Task: which of 10 crystals that contain scandium has a longitudinal speed of sound of 5.59 km/s, within 0.10 km/s? We calculate the longitudinal speed of sound with PET-OMat-S in UPET 0.3.1, one candidate at a time.

The table below shows the mean nearest-neighbour distance for each candidate. These values come from earlier calculations.

| candidate | structure | mean nearest-neighbour distance (Å) |
|---|---|---|
| Sc5Al2InN8 | I-4m2 | 2.0125 |
| ScInPd2 | Heusler | 2.8523 |
| ScRe2SiC | Cmcm | 2.1792 |
| ScIn5N6 | P31m | 2.1541 |
| ScHfCo2 | P4/mmm | 2.7123 |
| ScTaGa2 | Pmn2_1 | 2.6128 |
| ErSc | WC type | 3.3431 |
| YSc2In3N6 | C2 | 2.2957 |
| Sc4AlN5 | I4/m | 2.1734 |
| NaScZn4P4 | P2/m | 2.4729 |

Earlier results for crystals that contain scandium show a pattern. Those with a larger mean nearest-neighbour distance mostly have a lower longitudinal speed of sound. This guides our choice. Candidate 1 is Sc4AlN5. We get a longitudinal speed of sound of 9.73 km/s. The result is too high. Next comes a crystal with a larger mean nearest-neighbour distance. We take ErSc (3.3431 Å) and get 3.53 km/s. A straight line through the last two results reaches the target at a mean nearest-neighbour distance of about 2.9545 Å. The nearest remaining candidate is ScInPd2, with 2.8523 Å. We get 4.31 km/s. The result is too low, so we go to a smaller mean nearest-neighbour distance. The next candidate is NaScZn4P4 (mean nearest-neighbour distance 2.4729 Å). We get 5.54 km/s. This matches the target of 5.59 km/s. The search ends here.